On the pressure required for a given lattice parameter a of Ga2In2Te3Se (Fmm2)

This problem asks for the pressure that brings the lattice parameter a of Ga2In2Te3Se (Fmm2) to 6.7068 Å, within 0.0070 Å. Each run is a MACE-MPA-0 calculation in MACE. The settings for which runs can be made are limited to 0, 1.5, 3, 4.5 and 6 GPa. Values between or beyond these cannot be calculated.

The search begins at 3 GPa, where the result is 6.6877 Å.

It is known that pressure usually shortens the lattice parameters. As the value so far is too low, the next setting lies on the side this indicates, and the run at 1.5 GPa gives 6.7246 Å.

The search ends without a setting that reaches 6.7068 Å within the tolerance. Between the neighbouring settings 1.5 GPa and 3 GPa the target is crossed, but neither result is close enough. Of the two, 1.5 GPa comes closest with 6.7246 Å. Interpolating linearly gives about 2.2 GPa.